We want the pressure at which BN (P6_3/mmc) has a minimum direct gap of 5.361 eV. A deviation of up to 0.020 eV is acceptable. The calculations use PBE0 in PySCF. All crystal structures had been optimized with rev-vdW-DF2 before the calculations. The allowed settings are 0, 1.5, 3 and 4.5 GPa, and no others.

At 0 GPa, the calculation gives 5.574 eV. The first setting lies at the end of the range. Its value is too high. So the search continues on the one side that is left, with 1.5 GPa. This gives 5.372 eV. The tolerance is met. The search took two runs.